## Biaxial strain in the (010) plane needed for a chosen strain normal to the plane in WMo (Cmmm)

We look for the biaxial strain in the (010) plane at which WMo (Cmmm) has a strain normal to the plane of 0.62 %. A deviation of up to 0.10 % is accepted. Each run is an EAM calculation with LAMMPS. The list of possible settings is fixed: -1.5, -0.75, +0.75 and +1.5 %. Runs at other settings are not possible.

The first run, at +0.75 %, gives −0.64 %.

So far the result is too low. From physics, a crystal that is stretched in a plane usually gets thinner across it. The next setting is chosen on the side this points to. −0.75 % gives 0.64 %.

This value is close enough to the target of 0.62 %. The search took two runs.

Interpolated between the runs, the setting for exactly 0.62 % is about −0.727 %.